The target was an electron affinity of 3.45 eV, within 0.04 eV. The candidates were 13 films that contain gallium. I calculated one at a time, with WC in GPAW 26.7.0. The structures were relaxed first, with r2SCAN. These calculations used them as they were. Here is the band gap of each candidate from earlier calculations.

| candidate | crystal structure | film | band gap (eV) |
|---|---|---|---|
| GaIn2P3(010) | Imm2 | 6.1 Å | 0.659 |
| GaIn2SbAs2(010) | Imm2 | 6.4 Å | 0.236 |
| Ga2AsN(11-20) | R3m | 5.4 Å | 0.344 |
| Ga2PN(11-20) | P3m1 | 5.3 Å | 1.014 |
| Ga3AsN2(110) | Cmc2_1 | 10.3 Å | 1.190 |
| GaAs(110) | zinc blende | 6.0 Å | 0.252 |
| GaAlN2(100) | Pca2_1 | 13.6 Å | 2.247 |
| GaInP2(11-20) | P3m1 | 10.0 Å | 1.383 |
| Ga5As2P3(100) | C2 | 17.5 Å | 1.055 |
| GaSb(10-10) | wurtzite | 3.7 Å | 1.212 |
| Ga3In2Sb5(100) | Imm2 | 4.4 Å | 1.067 |
| Ga5Sb3As2(100) | Imm2 | 8.4 Å | 0.822 |
| Ga2InAs2P(100) | Imm2 | 8.1 Å | 1.147 |

Earlier results help here. For films that contain gallium, those with a larger band gap mostly show a smaller electron affinity. So the band gap guides the search. The first run was for Ga3In2Sb5(100). It gave an electron affinity of 3.67 eV. The result was above the target. So I went to a larger band gap and chose GaInP2(11-20) (1.383 eV). That gave 3.93 eV. GaInP2(11-20) went the wrong way, despite the rule of thumb. Band gap clearly isn't the whole story. The search continued. With the result too high, GaAlN2(100) is chosen next for its larger band gap of 2.247 eV. It gives 3.45 eV. This one fits, so I stopped here.